To find the share of Se replaced by S at which WSe2 (P6_3/mmc) had an effective hole mass of 0.64 mₑ, within 0.01 mₑ, a series of r2SCAN+D3(BJ) calculations was run in VASP. The calculations were restricted to the settings 0, 12.5, 50, 87.5 and 100 %, and no other values were accessible.

The first run, at 50 %, gave 0.75 mₑ. The value was too high. Since one run alone did not show which way to go, a second run followed at 87.5 %, giving 0.67 mₑ. The change had been in the right direction but too small, so 100 % was tried next and gave 0.64 mₑ. This met the target within the tolerance, which concluded the search.